This search aimed to find the biaxial strain in the (001) plane that brings the mean nearest-neighbour distance of Mg2Zn3CdO6 (Pmmm) to 2.152 Å, within 0.001 Å. All runs used PET-OMat-S in UPET. The possible settings were -1.6, -0.8, 0, +0.8 and +1.6 %, and runs were restricted to these.

At 0 %, the first calculation gave 2.145 Å.

Because stretching a crystal usually moves its atoms apart and the last result was too low, the next setting followed directly: +0.8 %. Its run gave 2.152 Å. The value was within the tolerance, so we stopped after two runs.